**Screening crystals of space group F-43m by formation energy**

The task is to find which of 9 crystals of space group F-43m has a formation energy of −0.55 eV/atom, within 0.10 eV/atom. We calculate the formation energy for one candidate at a time with r2SCAN in VASP.

Earlier calculations give the mean nearest-neighbour distance for each of the candidates, as listed below.

```
candidate   mean nearest-neighbour distance (Å)
SrCaOsH6                                   1.92
SrLaTiFeO6                                 2.11
TiMnAlPt                                   2.61
MgSc4ZnS8                                  2.45
Cu2AgSn                                    2.74
SrCaZrHfO6                                 2.22
NbNiCu2                                    2.56
Fe2CoGe                                    2.47
InAuPdSb                                   2.98
```

Among crystals of space group F-43m, a larger mean nearest-neighbour distance mostly goes with a higher formation energy, according to earlier results. That helps us decide which candidate to try. The search begins with SrLaTiFeO6. Its formation energy is −3.12 eV/atom. That is too low, so we move to a crystal with a larger mean nearest-neighbour distance: Cu2AgSn, at 2.74 Å. It gives 0.17 eV/atom. From a straight line through the last two results, the target should sit at a mean nearest-neighbour distance of about 2.60 Å. TiMnAlPt, with 2.61 Å, is the nearest remaining candidate and gives −0.72 eV/atom. The search stops here with no hit. Judging from the results and the selection rule, the mean nearest-neighbour distance of the wanted crystal should lie between 2.61 Å and 2.74 Å, and no candidate left on the list has a mean nearest-neighbour distance in that window. For reference, the nearest value came from TiMnAlPt: −0.72 eV/atom.